**Finding the share of Hf replaced by Zr at which CaHfN2 (R-3m) reaches the wanted volume per atom**

This report tracks a search for the share of Hf replaced by Zr that brings the volume per atom of CaHfN2 (R-3m) to 13.114 Å³ within 0.009 Å³, using HSE06 in the unnamed code. Runs are possible only at 0, 33.3, 66.7 and 100 %.

Run 1 at 0 % gives 12.994 Å³. Result of the first run: too low, at the end of the range of settings. The search therefore continues on the one remaining side, with 66.7 %, which gives 13.116 Å³. The target, 13.114 Å³, is met within tolerance. Search complete.